Using WC in SIESTA, we calculate the Fermi velocity of 10 crystals of space group R-3m one after another until one reaches 4.890 ×10⁵ m/s within 0.100 ×10⁵ m/s.

The table below lists the mean nearest-neighbour distance of each candidate from earlier calculations.

| candidate | mean nearest-neighbour distance (Å) |
|---|---|
| CoCu | 2.466 |
| Nb2AlC | 2.354 |
| Hg2SeS | 2.766 |
| Sr2N | 2.575 |
| HgAsSe2 | 2.808 |
| NiAuO2 | 1.977 |
| NiCuO2 | 1.855 |
| NbVC2 | 2.132 |
| TiVC2 | 2.095 |
| NiAgO2 | 1.977 |

Earlier results for crystals of space group R-3m show that those with a larger mean nearest-neighbour distance mostly have a higher Fermi velocity, and this trend guides the choice among the candidates.

1. Starting with HgAsSe2, we find a Fermi velocity of 7.673 ×10⁵ m/s.
2. To bring the value down, we select NbVC2, whose mean nearest-neighbour distance of 2.132 Å is smaller, and obtain 4.854 ×10⁵ m/s.

This crystal is the one sought, and the search ends.